## A target volume per atom among crystals of space group I-4m2 that contain nitrogen

We seek a crystal with a volume per atom of 12.555 Å³, within 0.500 Å³, among 17 crystals of space group I-4m2 that contain nitrogen. Each candidate is calculated in turn with PBEsol, using Quantum ESPRESSO 7.5. The following table gives the known mean atomic mass of each candidate.

```
candidate    mean atomic mass (u)
Ta2Nb2CN2                    84.0
Al2GaN3                      27.6
Al2GaP2N                     33.3
B3AsN2                       22.6
AlIn2N3                      49.8
Sc2Al4GaBN8                  24.4
CrWCN                        65.5
B3SbN2                       30.4
YSc2AlN4                     32.7
Al2GaAs2N                    47.9
In5As4N                      88.8
YScIn2N4                     52.4
Ga3AsN2                      52.0
YGa2N3                       45.1
Ti4CN                        36.2
Al3Sb2N                      56.4
Au4NF                       136.8
```

For crystals of space group I-4m2 that contain nitrogen, those with a higher mean atomic mass have mostly shown a larger volume per atom in earlier results. The choice of the next candidate follows this pattern.

The calculation begins with Sc2Al4GaBN8 and yields 10.851 Å³. This result is too low. A crystal with a higher mean atomic mass is taken next. This is Ti4CN, with a mean atomic mass of 36.2 u, and it gives 12.678 Å³. This crystal is therefore the one sought, and the search ends.